We searched for the biaxial strain in the (0001) plane at which ScGaBi2O6 (R-3) had a volume per atom of 12.224 Å³, allowing a deviation of 0.030 Å³. All runs used PBEsol in Quantum ESPRESSO 7.5. We could only run calculations at -3, -2, -1 and 0 %, so we limited the search to these settings.

The first run, at -3 %, gave 12.076 Å³.

We were too low at this stage. Since stretching a crystal usually gives it more volume, we moved to -2 %, on the side that should correct this. That run gave 12.244 Å³.

That result fell within the tolerance of the target, and we ended the search after two runs.

For reference, interpolation between the runs suggested that exactly 12.224 Å³ lay at about -2.12 %.